## The pressure at which YNbO4 (Cmmm) attains a given lattice parameter b

At what pressure does the lattice parameter b of YNbO4 (Cmmm) come to 6.97 Å, within 0.01 Å? This is settled by calculations with LAK in VASP. Runs could be performed at 0, 3, 6 and 12 GPa and at no other settings.

A first calculation at 0 GPa gives 7.17 Å. The value so far is too high. Since pressure usually shortens the lattice parameters, the next setting is 3 GPa, which gives 7.11 Å.

Drawn through the last two runs, a straight line meets the target at about 10.0 GPa. The next run is at 12 GPa, the nearest setting, and gives 6.97 Å. This is close enough to the target, and three runs suffice.